Tuning the distance to the site's neighbours of InS (sheet) by share of S replaced by P

This section determines the share of S replaced by P at which the distance to the site's neighbours of InS (sheet) reaches 2.4679 Å, within 0.0020 Å, using PBEsol calculations in GPAW. Calculations are available only at the settings 0, 5.56, 12.5 and 25 %.

The first run, at 12.5 %, gives 2.4834 Å. To learn which way to move from a value above the target, a second calculation is carried out at 25 %. It gives 2.4689 Å. The run at 25 % gives 2.4689 Å, which meets the target of 2.4679 Å. The search required two runs.